The aim is to find, among 15 crystals that contain nitrogen, a crystal whose maximum zone-centre phonon frequency without LO shift is 1287 cm⁻¹ within 30 cm⁻¹. We calculate one candidate after another, using PET-MAD-S 1.6 in UPET. The table below lists the known mean atomic mass of each candidate.

| candidate | mean atomic mass (u) |
|---|---|
| Sc3AlN4 (I4/mmm) | 27.23 |
| HfTi2CN2 (I4mm) | 52.37 |
| TiNb2MoN4 (P-6m2) | 48.21 |
| Zr3TiN2 (Amm2) | 58.26 |
| In4N3F3 (C2) | 55.83 |
| Hf3TiVN5 (Imm2) | 70.43 |
| ZrHfTi2N4 (Pmm2) | 52.68 |
| Sc3AlInN5 (R3m) | 34.67 |
| Zr2Hf3N5 (C2/m) | 78.80 |
| ZrHf2TiN4 (Pmm2) | 69.01 |
| Ga2CuSnN4 (P-6m2) | 47.22 |
| SrN2 (I4/mmm) | 38.54 |
| HfNb2VN4 (P-6m2) | 58.91 |
| AlB2PN2 (Imm2) | 17.93 |
| TaNbCN (Imm2) | 74.97 |

Previous results for crystals that contain nitrogen point to a simple trend, in which those with a higher mean atomic mass mostly have a lower maximum zone-centre phonon frequency without LO shift. The choice of candidates follows this trend.

The first candidate is HfTi2CN2, and its maximum zone-centre phonon frequency without LO shift comes out as 659 cm⁻¹. Since this falls short, the next candidate should have a lower mean atomic mass. We take AlB2PN2, with 17.93 u, and get 1291 cm⁻¹. So this is the crystal in question, and no further candidates need to be checked.